We look for the pressure at which NaF (rock salt) has a lattice parameter a of 4.45 Å, within 0.01 Å, and run r2SCAN calculations in VASP 6.6.1 to find it. We can run the calculations only at 0, 3, 6 and 9 GPa.

We begin with 0 GPa, which gives 4.58 Å. The current value is too high. Physics tells us that pressure usually shortens the lattice parameters. On that basis we pick 6 GPa next and get 4.45 Å. That is within the tolerance, so no further runs are needed.